**Data on YNbCoAu (Amm2): pressure and the resulting mean nearest-neighbour distance**

At which pressure does the mean nearest-neighbour distance of YNbCoAu (Amm2) come to 2.595 Å, within 0.002 Å? Calculations with PBEsol in CP2K 2026.2 are used to answer this. Calculations are available only at the following settings: 0, 3, 6 and 12 GPa.

The search begins at 0 GPa, which gives 2.643 Å. As the result to date is too high, and because pressure usually brings the atoms closer together, the search moves to 6 GPa. This gives 2.617 Å. A linear estimate from the last two runs puts the target at about 11.1 GPa. The closest setting available is 12 GPa, and it gives 2.594 Å. This value is acceptable, being within the tolerance, and the search concludes with three runs in all.